This search looks for the share of In replaced by Ga that brings the volume per atom of Sc2AlIn3N6 (C2/m) to 9.68 Å³, to within 0.08 Å³, using LDA calculations in VASP 6.6.1. Only the settings 0, 33.3, 66.7 and 100 % are supported for runs.

The search starts at 0 %, where the result is 11.17 Å³. With the first run at an end of the range and its value too high, only one direction is left to explore. The workflow continues with 33.3 %: 10.71 Å³. The result moved toward the target but fell short, so the next run is at 66.7 %, further on. It gives 10.17 Å³. A straight line through the last two runs reaches the target at about 97 %. The nearest available setting is 100 %, which gives 9.63 Å³. The result matches the target 9.68 Å³ within the tolerance, so no further runs are needed.